### TiSnSe4 (single layer): choosing the biaxial strain in its plane to reach a given maximum zone-centre phonon frequency without LO shift

To find the biaxial strain in its plane that gives TiSnSe4 (single layer) a maximum zone-centre phonon frequency without LO shift of 264.4 cm⁻¹ within 0.9 cm⁻¹, I ran a series of PET-OMat-S calculations with UPET 0.3.1. Only a fixed set of settings could be run, namely -1.5, -0.75, 0, +0.75 and +1.5 %.

My first calculation was made at 0 % and gave 268.3 cm⁻¹. Too high a value and no indication of direction led to a second run, at +0.75 %, which yielded 263.9 cm⁻¹. The result meets the target of 264.4 cm⁻¹ within the tolerance, which ended the search after two runs.